**The strain along [11-20] under uniaxial stress at which La2O3 (P-3m1) reaches a desired uniaxial stress**

This search asks which strain along [11-20] under uniaxial stress gives La2O3 (P-3m1) a uniaxial stress of 0.963 GPa, to within 0.200 GPa. Each step is an MS1 calculation in VASP. Each candidate setting must come from this list: -3, -1.5, +1.5 and +3 %.

The search opens at -1.5 % with a result of -1.031 GPa.
The current value is too low. It is known that more stretching needs more tensile stress, so the search shifts to +1.5 % and finds 0.944 GPa.
This result lies close enough to the target of 0.963 GPa, and the search ends after two runs.